### Searching crystals that contain lithium for a chosen Debye temperature

We have 9 crystals that contain lithium and want one with a Debye temperature of 337 K, within 10 K. The Debye temperature is calculated for one candidate at a time, with PET-OMAD-S using UPET 0.3.1.

We begin with what is already known. Earlier calculations provide the volume per atom for every candidate, and these values are collected here.

```
candidate      structure  volume per atom (Å³)
LiYZnP2             Pmmm                16.216
Li2In4Bi2SeS3         C2                27.445
Li3NbS4            P-43m                27.320
LiIn2Pd          Heusler                17.282
LiGaS2             I-42d                19.684
NaLiSc2Te4        P4/mmm                25.487
SrLi           CsCl type                36.469
LiF             wurtzite                 9.971
LiF            rock salt                 8.015
```

Earlier results for crystals that contain lithium show that those with a larger volume per atom mostly have a lower Debye temperature, and this guides the choice of candidates.

First we calculate Li2In4Bi2SeS3 and obtain 163 K. As the value falls short of the target, a crystal with a smaller volume per atom is chosen next. This is LiGaS2, at 19.684 Å³, and the result is 332 K. This crystal therefore meets the target, and the search stops after two runs.